At which share of P replaced by Si does Nb3AsP2 (C2) reach a lattice parameter b of 11.648 Å, within 0.001 Å? I worked this out with SevenNet-l3i5 calculations in SevenNet 0.13.0. For the setting itself, the options are limited to 0, 8.33, 12.5 and 25 %.

At 8.33 %, the first result was 11.638 Å.

The value was below the target, so I added a run at 25 % to see the direction. That gave 11.628 Å.

The step moved away from the target, so the next run was at 0 %, on the other side, giving 11.648 Å.

Since that falls inside the tolerance, no further runs were needed. In total it took three runs.